I am looking for the share of Se replaced by Te at which the formation energy of Ta2PdSe3S3 (single layer) comes to -0.603 eV/atom (within 0.010 eV/atom), using PBE in VASP. I can only run calculations at the following settings: 0, 33.3, 66.7 and 100 %.

My first calculation was at 33.3 %. The result is -0.699 eV/atom. This is too low. One run does not tell me which direction to go, so I made a second run at 0 %, which gives -0.768 eV/atom.

Fitting a line to the last two runs puts the target at about 80 %, so I went to 66.7 % as the nearest setting. It gives -0.641 eV/atom. Drawing a straight line through the last two results, I estimate the target at roughly 87 %. I ran the closest available setting, 100 %, and got -0.581 eV/atom. I end this search without a setting that fits. The results for the neighbouring settings 66.7 % and 100 % lie on either side of -0.603 eV/atom, yet both fall outside the tolerance. I report 100 % as the closest, with -0.581 eV/atom, and note that a straight line between the two results would reach the target at about 88 %.

The table below lists all the runs I have described so far, in the order I made them.

```json
[
  {"share replaced (%)": 33.3, "formation energy (eV/atom)": -0.699},
  {"share replaced (%)": 0, "formation energy (eV/atom)": -0.768},
  {"share replaced (%)": 66.7, "formation energy (eV/atom)": -0.641},
  {"share replaced (%)": 100, "formation energy (eV/atom)": -0.581}
]
```